Aim: among 10 crystals of space group Cm, find one with a volume per atom of 15.681 Å³, within 0.700 Å³. Candidates are calculated one by one with SevenNet-0 in SevenNet. The mean atomic mass is already known for each candidate:

```
candidate      mean atomic mass (u)
AlGa5Sb6                      92.18
Al2Ga3InAs2N4                 48.65
SiGe                          50.36
LaAl2Bi5O12                   71.49
Sc2Al2SiO8                    23.07
Mg2ZnCd2O5                    41.88
MnFe2CoB2                     41.20
K2Na3Ag3Se4                   65.56
Ag2HgSiTe2SeO                 99.32
LaSc5Al2O12                   30.48
```

Earlier results for crystals of space group Cm show that a higher mean atomic mass mostly goes with a larger volume per atom. This guides the choice of the next candidate.

Starting with SiGe, the volume per atom comes out as 21.854 Å³. Since the value is above the target, LaSc5Al2O12 follows, with its lower mean atomic mass of 30.48 u. It gives 11.941 Å³. A linear estimate through the last two points gives a mean atomic mass of about 37.98 u. Candidate MnFe2CoB2 (41.20 u) is nearest and gives 8.888 Å³. The value for MnFe2CoB2 went the wrong way. The mean atomic mass is evidently not the only factor. A higher mean atomic mass should raise the result. Candidate Al2Ga3InAs2N4 (48.65 u) gives 15.332 Å³. The target was 15.681 Å³, and this crystal meets it. Search stopped after four runs.